**Which of the crystals that contain antimony has the wanted effective electron mass?**

Here the question is which of 12 crystals that contain antimony reaches an effective electron mass of 0.293 mₑ, within 0.020 mₑ. The candidates are calculated with PBE in CP2K, one at a time. These calculations start from structures that had been relaxed with PBEsol, not with the method used for the values themselves. The table below lists the band gap of each candidate, taken from earlier calculations.

| candidate | structure | band gap (eV) |
|---|---|---|
| NbSn2SbO6 | Amm2 | 1.212 |
| B3Sb2As | Imm2 | 0.735 |
| Al5Sb2P3 | I-4m2 | 0.887 |
| KSbO2 | C2/c | 1.866 |
| Li2NbSbO6 | R-3 | 2.768 |
| SbF3 | Pnma | 4.921 |
| TaNb2SbO10 | P4mm | 1.024 |
| K3TaNbSbO9 | Amm2 | 2.152 |
| AlGaSbP | Pm | 0.384 |
| Li5SbO | F-43m | 0.819 |
| Al8SbAs3P4 | R3m | 0.850 |
| Li2TaSbO6 | R-3 | 3.000 |

Earlier results for crystals that contain antimony show that those with a larger band gap mostly have a larger effective electron mass, and this guides the choice of candidates.

First we calculate Li2TaSbO6 and obtain 0.634 mₑ. This is too high, so a crystal with a smaller band gap comes next: K3TaNbSbO9, with 2.152 eV. It gives 0.455 mₑ. Joining the last two results with a straight line points to a band gap near 1.385 eV. The closest remaining candidate is NbSn2SbO6, at 1.212 eV, which yields 0.396 mₑ. This is above the target. A smaller band gap should help. TaNb2SbO10 has a band gap of 1.024 eV, and its result is 0.375 mₑ. Too high. Al8SbAs3P4, with a smaller band gap of 0.850 eV, comes next. It yields 0.277 mₑ. That is close enough to 0.293 mₑ, and the search ends with this crystal.